## Finding a crystal with a wanted longitudinal speed of sound among crystals with the rock-salt structure

Which of 11 crystals with the rock-salt structure has a longitudinal speed of sound of 3.9 km/s, within 0.3 km/s? We compute the longitudinal speed of sound one candidate at a time with PET-MAD-S 1.6 in UPET.

From earlier calculations, the candidates have the following mean nearest-neighbour distances:

```
candidate	mean nearest-neighbour distance (Å)
InAs	2.84
ZnTe	2.87
PbSe	3.09
NaBr	2.97
AlAs	2.64
YN	2.45
MgSe	2.74
LaN	2.62
TaN	2.20
AlN	2.02
ScN	2.24
```

Following earlier results for crystals with the rock-salt structure, in which a larger mean nearest-neighbour distance mostly came with a lower longitudinal speed of sound, the choice is made accordingly.

The first candidate is PbSe, with a longitudinal speed of sound of 3.1 km/s. Since the value is too low, we pick NaBr with its smaller mean nearest-neighbour distance (2.97 Å) and obtain 3.5 km/s. From a straight line through the last two points, the mean nearest-neighbour distance should be near 2.85 Å. We choose InAs, with 2.84 Å, and obtain 3.8 km/s. That matches 3.9 km/s within tolerance, and this crystal is the one looked for, found after three runs.